One by one, 12 crystals of space group Pmmm can be calculated with PBEsol in VASP 6.6.1. The question is which of them has a formation energy of −1.769 eV/atom, within 0.070 eV/atom.

Each candidate's mean nearest-neighbour distance has been calculated before. The values are as follows.

```
candidate,mean nearest-neighbour distance (Å)
NbCoRhRu,2.65
MgSnS2,2.67
Al4NiCu3,2.51
Co2NiRuSi8,2.31
Zr2TiMoB8,2.00
Mn2FeNi12Pd,2.46
ZrVPd2Si4,2.60
Zr2HfTaSi4,2.67
HfTi3C2N2,2.14
YSc2AlN4,2.17
HfSiGe2O8,1.88
Co2NiPd,2.41
```

Earlier results for crystals of space group Pmmm show that those with a larger mean nearest-neighbour distance mostly have a higher formation energy. This guides the choice of the next candidate. We begin with ZrVPd2Si4. Its formation energy comes out as −0.558 eV/atom. The value is above the target, so the next choice is YSc2AlN4, with a smaller mean nearest-neighbour distance of 2.17 Å, and it gives −1.731 eV/atom. This is the crystal the search was looking for, found after two runs.